Question: which of 14 crystals that contain germanium has a band gap of 1.50 eV, within 0.10 eV? Method: PBE0 in VASP 6.6.1, one candidate per run. All calculations start from structures that had been relaxed with LDA. Each candidate is listed below with its mean atomic mass, which is already known.

\begin{tabular}{lrr}
\hline
candidate & structure & mean atomic mass (u) \\
\hline
Si2Ge & P3m1 & 42.93 \\
Ge5SnN8 & R-3m & 42.42 \\
GeSnTe2 & R3m & 111.63 \\
Si2GeSn & Pmm2 & 61.88 \\
HfGe5N8 & R-3m & 46.69 \\
Si14GeSn & P-42m & 36.53 \\
ZrGe5N8 & R-3m & 40.46 \\
Zn2SiGeP4 & I-4 & 44.42 \\
SiGe3 & P-3m1 & 61.49 \\
GeO2 & rutile & 34.88 \\
Ge3N4 & P31c & 39.13 \\
GePbTe2 & R3m & 133.76 \\
ZnGeP2 & I-42d & 49.99 \\
Si2GeO6 & C222 & 24.98 \\
\hline
\end{tabular}

Earlier results for crystals that contain germanium show that a higher mean atomic mass mostly goes with a smaller band gap. This guides the choice of candidates. Starting with GeO2 gives 4.66 eV. Too high. GeSnTe2 is chosen next for its higher mean atomic mass of 111.63 u. The result is 0.96 eV. The result is below the target. The next candidate should have a lower mean atomic mass. Si2GeSn, at 61.88 u, gives 1.31 eV. A linear estimate from the last two results gives a mean atomic mass of about 34.87 u. The closest remaining candidate is Si14GeSn, at 36.53 u. The result is 1.54 eV. This crystal is the one sought. The search ends.